We search 9 crystals of space group P-3m1 for a band gap of 1.054 eV, allowing 0.080 eV. The band gap of each candidate is computed separately with GLLB-SC in GPAW. Before these calculations, all structures were relaxed with a different method, rev-vdW-DF2.

The known mean atomic mass of all candidates is listed in the following table.

```
candidate  mean atomic mass (u)
BSbN2                     40.15
Sc2Ge2Se5                 70.00
Ge2Sb2Se5                 87.07
MoTeSe                   100.84
AlBN2                     16.45
Sc2Ge2S5                  43.94
W2Te3Se                  138.24
Sc2Ge2Te5                 97.02
W2SeS3                    90.47
```

In earlier results for crystals of space group P-3m1, the mean atomic mass and the band gap mostly moved in opposite directions, with a higher mean atomic mass matching a smaller band gap. This informs which candidate comes next.

The calculation for W2Te3Se, the first candidate, yields a band gap of 0.699 eV.

The result falls short of the target. We move to a lower mean atomic mass and take MoTeSe (100.84 u), which yields 0.776 eV.

Since the value is below the target, we turn to W2SeS3, with a lower mean atomic mass of 90.47 u. It returns 1.283 eV.

From the last two results, a linear estimate points to a mean atomic mass of roughly 95.15 u. Among those left, Sc2Ge2Te5 is closest with 97.02 u. It returns 1.149 eV.

The search ends without a match. From the results so far and the rule that guided the search, the wanted crystal should have a mean atomic mass between 97.02 u and 100.84 u, but none of the untried candidates lies in that range. The closest result was that of Sc2Ge2Te5, at 1.149 eV.